At which pressure does the band gap of AlAgSe2 (I-42d) come to 1.19 eV, within 0.01 eV? This is determined here with PBEsol calculations carried out in GPAW 26.7.0. Before these calculations, the structures were relaxed with a different method, r2SCAN. It should be kept in mind that the runs are restricted to the settings 0, 0.5, 1, 1.5 and 2 GPa.

As a starting point, a run at 0 GPa yields 1.12 eV. The search began at one of the two extreme settings, and the value obtained there was too low. This leaves only the settings on a single side as options, and 0.5 GPa was run next. It gave 1.14 eV. Since the target has not yet been reached but the direction is correct, the next calculation goes further, to 1.5 GPa, and gives 1.19 eV. This is within the tolerance, and the search ends here after three runs.